A crystal with a chosen refractive index among crystals that contain oxygen

We search 8 crystals that contain oxygen for a refractive index of 2.383, within 0.030, calculating one candidate at a time with LDA in the unnamed plane-wave code.

Known from earlier work, the minimum direct gap of each candidate is shown below.

| candidate | minimum direct gap (eV) |
|---|---|
| BaTiO3 (cubic perovskite) | 1.9 |
| SiO2 (P3_121) | 6.1 |
| KNbO3 (R3m) | 2.8 |
| BaSnO3 (cubic perovskite) | 1.6 |
| SiGeO4 (Cmmm) | 3.4 |
| HfO2 (P4_2/nmc) | 4.6 |
| ZrO2 (P4_2/nmc) | 4.1 |
| HfO2 (P3_121) | 4.4 |

Among crystals that contain oxygen, a larger minimum direct gap has mostly gone with a lower refractive index in earlier results, and the search uses this.

The first candidate is HfO2 (P4_2/nmc), with a refractive index of 2.284. Too low. The next candidate should have a smaller minimum direct gap, so we take ZrO2 (4.1 eV). Its result is 2.366. With a value this close to the target of 2.383, this crystal is the answer, found after two runs.